Goal: a maximum zone-centre phonon frequency without LO shift of 474.8 cm⁻¹ ± 0.6 cm⁻¹ for SiGe (Pmma), by varying the biaxial strain in the (001) plane. Calculations: PET-OMat-S, UPET. The available settings are -1, -0.5, 0, +0.5 and +1 %, and no others.

Start at 0 %, which gives 468.8 cm⁻¹.

Too low, and one run shows no direction, so a second run follows at +1 %: 462.8 cm⁻¹.

A straight line through the last two runs reaches the target near -1.00 %. The nearest available setting, -1 %, gives 474.7 cm⁻¹.

The result is close enough to 474.8 cm⁻¹, so the search is complete after three runs.